Runs with MACE-MPA-0 in MACE are used to find the biaxial strain in the (001) plane that brings the volume per atom of RuB2 (Pmmn) to 9.209 Å³, within 0.020 Å³. The choice is limited to 0, +0.8, +1.6 and +2.4 %, since runs are possible only there.

The search starts at 0 %, which gives 8.889 Å³. So far the result is too low, and stretching a crystal usually gives it more volume. The search therefore continues with +1.6 %, giving 9.100 Å³. The last two runs, joined by a straight line, point to about +2.43 %. At +2.4 %, the nearest available setting, the value is 9.205 Å³. This is within the tolerance, so the search ends after three runs.